## Finding the pressure that gives SiGe (P3m1) a chosen density

The aim here is a density of 3.99 g/cm³ for SiGe (P3m1), to within 0.01 g/cm³, by adjusting the pressure. Each trial is a calculation with PBEsol in GPAW. Only the following settings can be computed: 0, 1, 2 and 4 GPa.

A first calculation at 0 GPa yields 3.90 g/cm³. With the current result too low, physics offers a clear hint: pressure raises the density. Following that hint, the search moves to 1 GPa, which gives 3.95 g/cm³. A straight line through the last two runs reaches the target at about 1.8 GPa. The nearest available setting is 2 GPa, which gives 3.99 g/cm³. That result lies within the tolerance, and the search ends here, after three runs.